At which biaxial strain in the (0001) plane does the density of VSeS (P3m1) reach 5.182 g/cm³, within 0.010 g/cm³? PBE+D3(BJ) calculations in VASP answer this. Runs are possible at -2, -1, 0, +1 and +2 %, and at no other setting.

We start at 0 % and obtain 5.039 g/cm³. We know that stretching a crystal usually lowers its density. With the current value too low, this points to -2 %, which yields 5.181 g/cm³. The result meets the target 5.182 g/cm³ within the tolerance, and we stop here after two runs.